The question here is which of 8 crystals with the zinc-blende structure has a band gap of 1.348 eV, within 0.200 eV. The band gap is calculated one candidate at a time with r2SCAN0 in VASP 6.6.1. For each candidate, the mean nearest-neighbour distance is already known from previous calculations. The values are:

| candidate | mean nearest-neighbour distance (Å) |
|---|---|
| GaSb | 2.637 |
| ScN | 2.109 |
| GaP | 2.350 |
| BeS | 2.103 |
| BeO | 1.636 |
| InP | 2.541 |
| HgS | 2.551 |
| AlN | 1.881 |

The choice of candidates is guided by earlier results for crystals with the zinc-blende structure, in which a larger mean nearest-neighbour distance mostly came with a smaller band gap.

For BeS, the first crystal calculated, the result is 5.032 eV.

This is too high, so a crystal with a larger mean nearest-neighbour distance is next: HgS, whose mean nearest-neighbour distance is 2.551 Å. It gives 1.254 eV.

It matches the target of 1.348 eV within the tolerance, and the search stops after two runs.